Using PBEsol in Quantum ESPRESSO, we look through 8 crystals of space group Cmmm one by one for a maximum zone-centre phonon frequency without LO shift of 384 cm⁻¹, within 20 cm⁻¹. From previous calculations, the mean nearest-neighbour distance of each candidate is as follows.

| candidate | mean nearest-neighbour distance (Å) |
|---|---|
| HfSiGe2O8 | 1.86 |
| BeCdF4 | 1.81 |
| Mg5ZnSe6 | 2.69 |
| ScTaO4 | 2.00 |
| SiGe2PbO8 | 1.87 |
| YSc2InN4 | 2.30 |
| TaAlO4 | 1.94 |
| Mg3CdF8 | 2.02 |

The choice is guided by earlier results for crystals of space group Cmmm, in which candidates with a larger mean nearest-neighbour distance mostly have a lower maximum zone-centre phonon frequency without LO shift.

For BeCdF4, the first candidate, the calculated maximum zone-centre phonon frequency without LO shift is 737 cm⁻¹. Since the value is too high, a crystal with a larger mean nearest-neighbour distance comes next. That is YSc2InN4, at 2.30 Å, and it yields 623 cm⁻¹. The result is too high. Choosing a larger mean nearest-neighbour distance, we take Mg5ZnSe6, whose mean nearest-neighbour distance is 2.69 Å, and get 229 cm⁻¹. The search has ended without a match. Going by the results so far and the rule that guided the search, the crystal we are after should have a mean nearest-neighbour distance between 2.30 Å and 2.69 Å, but none of the untried candidates falls in that range. The nearest result was for Mg5ZnSe6, at 229 cm⁻¹.